The task was to find, by calculation with PBEsol in VASP, the share of Al replaced by In at which AlSb (zinc blende) has a longitudinal speed of sound of 3.682 km/s within 0.060 km/s. Keep in mind that we can run it at 0, 25, 50, 75 and 100 %, and at no other setting.

The first run was at 100 %, with a result of 3.491 km/s.

Next comes 75 %, with a result of 3.701 km/s. The reason for this choice is that the first run, at an end of the available settings, gave a value that was too low, which leaves only one side open. With 3.701 km/s at 75 %, the target is met. In all, this took two runs.